This search looks through 16 crystals that contain phosphorus for a density of 3.20 g/cm³, within 0.10 g/cm³. I ran r2SCAN calculations in VASP 6.6.1 for one candidate after another.

The candidates and their known mean atomic mass are as follows.

\begin{tabular}{lrr}
\hline
candidate & structure & mean atomic mass (u) \\
\hline
Al5SbAs3P & Cm & 51.24 \\
KPb2PCl2 & P-6m2 & 92.56 \\
MgSnAsP & R3m & 62.23 \\
Al3In2P5 & R3m & 46.55 \\
Al2In4Sb3P3 & Cm & 80.95 \\
KScPBr & R3m & 48.73 \\
FeP & Pnma & 43.41 \\
Al3InP3N & Pmm2 & 37.84 \\
AlIn3SbAs2P & Amm2 & 84.25 \\
SrPH & R3m & 39.87 \\
Cu3PS4 & Pm & 43.73 \\
Ga6Cu2As3PTe4 & Fmm2 & 81.97 \\
TaNbP2 & P-6 & 83.95 \\
BaNaP6 & Cm & 43.27 \\
Al2InSbP2 & Imm2 & 58.75 \\
Al2In2SbAs2P & Cmmm & 73.27 \\
\hline
\end{tabular}

Among crystals that contain phosphorus, earlier results indicate that a higher mean atomic mass usually comes with a higher density. This tells me which candidate to try.

My first calculation was for MgSnAsP. It gave 3.91 g/cm³.

Since the value exceeds the target, I took Al5SbAs3P, whose mean atomic mass is lower at 51.24 u. The result was 3.61 g/cm³.

The result is above the target. Next came Al3In2P5, with a lower mean atomic mass of 46.55 u, which gave 3.44 g/cm³.

From a straight line through the last two results, the target lies at a mean atomic mass of about 39.93 u. The run for SrPH, the nearest remaining candidate at 39.87 u, gave 3.16 g/cm³.

This crystal is the one I was looking for.